The objective was an ionisation energy of 7.71 eV, within 0.07 eV, from one of 8 films that contain chlorine. Candidates were calculated one after another in VASP with SCAN. Structural relaxation had been done separately, with PBE.

The table below records the band gap of each candidate, as obtained in earlier calculations.

| candidate | crystal structure | film | band gap (eV) |
|---|---|---|---|
| Rb2TiCl6(111) | Fm-3m | 5.9 Å | 2.609 |
| CsCl(110) | rock salt | 22.5 Å | 4.849 |
| CsNaCl2(11-20) | R-3m | 11.1 Å | 4.860 |
| Cd2P3Cl(001) | C2/c | 11.3 Å | 0.230 |
| KCl(110) | rock salt | 13.5 Å | 5.059 |
| BaBrCl(100) | P4/nmm | 4.9 Å | 5.828 |
| RbNaICl(110) | P4mm | 9.7 Å | 4.484 |
| Cs6IClO2(11-20) | P-6m2 | 12.2 Å | 1.424 |

For films that contain chlorine, earlier results indicated that the ionisation energy was mostly higher where the band gap was larger. The search made use of this.

RbNaICl(110) was calculated first. Its ionisation energy came out at 5.99 eV.

To bring the value up, a larger band gap was needed. BaBrCl(100), at 5.828 eV, was calculated and returned 7.74 eV.

This crystal satisfied the criterion, and the search was closed.